A screen of crystals that contain germanium by minimum direct gap

Out of 12 crystals that contain germanium, which one has a minimum direct gap of 4.48 eV (within 0.20 eV)? To find out, we calculated the minimum direct gap for the candidates one after the other, using PBE in CP2K 2026.2. The geometries were relaxed first, using r2SCAN, and then kept fixed for these calculations. The table below lists the mean atomic mass of each candidate, which we already know.

| candidate | structure | mean atomic mass (u) |
|---|---|---|
| GeO2 | P4_12_12 | 35 |
| GeC2O6 | C222 | 21 |
| Hf3GeO8 | P-4m2 | 61 |
| Si2Ge3Sn | I-4m2 | 65 |
| GeSnO4 | P6_3mc | 43 |
| ZrTiGe2O6 | Amm2 | 38 |
| Y2SiGeO7 | Cm | 36 |
| SiGeSnS6 | Cc | 46 |
| La3AgGeS7 | P6_3 | 68 |
| ZrSi2GeO8 | C2/m | 29 |
| Ge4SnTe4Se | Cm | 100 |
| SrGe6N8 | Imm2 | 42 |

To pick candidates, we used a trend from earlier results for crystals that contain germanium. There, a higher mean atomic mass mostly comes with a smaller minimum direct gap.

First we calculated ZrSi2GeO8: 3.07 eV. The result is too low. GeC2O6, with a mean atomic mass of 21 u, is a candidate with a lower mean atomic mass, and it gives 4.44 eV. So this is the crystal we were looking for.